This study searches 12 crystals of space group P4/mmm that contain sulfur for a volume per atom of 23.2 Å³ within 0.4 Å³. Each candidate is evaluated in turn with SevenNet-l3i5 as implemented in SevenNet. The table below lists the previously known mean atomic mass of each candidate.

\begin{tabular}{lr}
\hline
candidate & mean atomic mass (u) \\
\hline
RbLaHf2S6 & 77 \\
CaW2PbS6 & 81 \\
Mg3ZnS4 & 33 \\
RbLaTi2S6 & 51 \\
CaRuSO2 & 41 \\
NbSF2 & 41 \\
Zn4Te2SeS & 78 \\
Cd6TeSe2S3 & 88 \\
Li4SO & 13 \\
Ge6TeSe2S3 & 68 \\
RbLaZr2S6 & 60 \\
Mg2SeS & 40 \\
\hline
\end{tabular}

The choice of candidates is guided by the observation, from earlier results for crystals of space group P4/mmm that contain sulfur, that a higher mean atomic mass tends to coincide with a larger volume per atom.

We begin with Li4SO, for which the volume per atom is 11.8 Å³. As this falls short of the target, a crystal with a higher mean atomic mass is chosen next: CaW2PbS6, with 81 u, which gives 21.7 Å³. With the value too low, a higher mean atomic mass is sought, and Cd6TeSe2S3 (88 u) is selected. It returns 23.3 Å³. This crystal therefore meets the criterion of 23.2 Å³, and the search concludes after three runs.